The density of Sr2HfTiO6 (I4/m) as a function of biaxial strain in the (001) plane

The question here is which biaxial strain in the (001) plane gives Sr2HfTiO6 (I4/m) a density of 6.213 g/cm³, within 0.020 g/cm³, and we settled it with PBEsol calculations in VASP. The available runs are restricted to 0, +1.2, +2.4 and +3.6 %, and intermediate settings were not computed.

At 0 %, the starting point, the result is 6.552 g/cm³. The value so far is too high, and since stretching a crystal usually lowers its density, the next run moved to +1.2 %, which gave 6.442 g/cm³. A straight line through the last two runs reaches the target at about +3.7 %. The nearest available setting is +3.6 %, which gives 6.222 g/cm³. The target, 6.213 g/cm³, is thus reached within the tolerance after three runs, and the search ends.